The aim here is to find the strain along [1-100] under uniaxial stress that gives ZrMnO3 (R-3) a uniaxial stress of −2.131 GPa within 0.300 GPa. All calculations were done with PET-OMat-S in UPET 0.3.1. Only -1.6, -0.8, +0.8 and +1.6 % can be used as settings.

I started at −0.8 %, which gives −1.352 GPa. The value so far is too high. Since more stretching needs more tensile stress, I moved to −1.6 %, which gave −2.727 GPa. The search ends without a setting inside the tolerance. Settings −1.6 % and −0.8 % are neighbours and bracket the target of −2.131 GPa, yet both miss it. I report −1.6 % as the closest, giving −2.727 GPa, and a linear interpolation between −1.6 % and −0.8 % places the target at roughly −1.25 %.